Calculations with PBEsol in VASP 6.6.1 search 8 crystals that contain rubidium for a lattice thermal conductivity at 300 K of 2.02 W/(m K), within 0.10 W/(m K). One candidate is calculated at a time.

The following table shows the Debye temperature for each candidate, taken from earlier calculations.

| candidate | structure | elastic Debye temperature (K) |
|---|---|---|
| RbSnAs | P6_3mc | 193.66 |
| RbZnF3 | cubic perovskite | 383.03 |
| RbLaSe2 | R-3m | 209.65 |
| Rb2S | antifluorite | 162.77 |
| Rb2Se | antifluorite | 139.78 |
| RbInTe2 | I4/mcm | 142.23 |
| RbLuS2 | R-3m | 271.08 |
| RbScS2 | R-3m | 353.50 |

Earlier results for crystals that contain rubidium suggest a rule. A higher Debye temperature mostly comes with a higher lattice thermal conductivity at 300 K. Candidates were chosen with this in mind.

The first calculation, for RbScS2, gives 4.44 W/(m K).

This lies above the target. A lower Debye temperature is needed. Rb2S has 162.77 K and gives 2.54 W/(m K).

This exceeds the target. Rb2Se is chosen next, since its Debye temperature of 139.78 K is lower. The result is 1.96 W/(m K).

This is the crystal that was looked for. No further crystals were checked.